# Tuning the volume per atom of NiCuO2 (I4_122) by biaxial strain in the (100) plane

This section reports on a search for the biaxial strain in the (100) plane at which NiCuO2 (I4_122) attains a volume per atom of 10.22 Å³, with a tolerance of 0.01 Å³. All runs use HISS in the unnamed plane-wave code. Only the settings 0, +1, +2 and +3 % are open to calculation in the present work.

The initial run was made at 0 % and produced 10.13 Å³. The value obtained so far is too low. Since stretching a crystal usually gives it more volume, the next run was made at +2 %, which gives 10.19 Å³. A straight line through the last two runs reaches the target at about +3.0 %. The nearest available setting is +3 %, which gave 10.21 Å³. The tolerance is met, and the search is accordingly closed.

The runs described above are listed below in the order in which they were carried out.

| strain (%) | volume per atom (Å³) |
|---|---|
| 0 | 10.13 |
| 2 | 10.19 |
| 3 | 10.21 |